Finding the biaxial strain in the (10-10) plane that gives AlBAsN (R3m) a chosen maximum zone-centre phonon frequency without LO shift

At which biaxial strain in the (10-10) plane does the maximum zone-centre phonon frequency without LO shift of AlBAsN (R3m) come to 880.1 cm⁻¹, within 1.0 cm⁻¹? We determine this with PBEsol in VASP. The available settings are -2.25, -1.5, -0.75 and 0 %, and no others.

We start at -2.25 % and obtain 891.1 cm⁻¹. A first result above the target at the outermost setting leaves only one direction open. The search therefore turns to -1.5 % and finds 887.5 cm⁻¹. From a linear estimate through the last two runs, the target lies at about +0.04 %. The closest setting we can use is 0 %, which gives 867.3 cm⁻¹. The last two runs, joined by a straight line, point to about -0.95 %. At -0.75 %, the nearest available setting, the result is 880.2 cm⁻¹. The result meets the target within the tolerance, and the search stops after four runs.